Calculations with PBEsol in Quantum ESPRESSO 7.5 were used to find at which biaxial strain in the (0001) plane the density of Mg2SiGeO6 (R3) came to 4.40 g/cm³, within 0.01 g/cm³. The runs were restricted to the following settings: -0.5, 0, +0.5 and +1 %.

The search began at 0 %, where the calculation gave 4.37 g/cm³. It was known that stretching a crystal usually lowers its density. As the value was too low, −0.5 % was chosen next, and it gave 4.40 g/cm³. With this value inside the tolerance, the search was complete after two runs.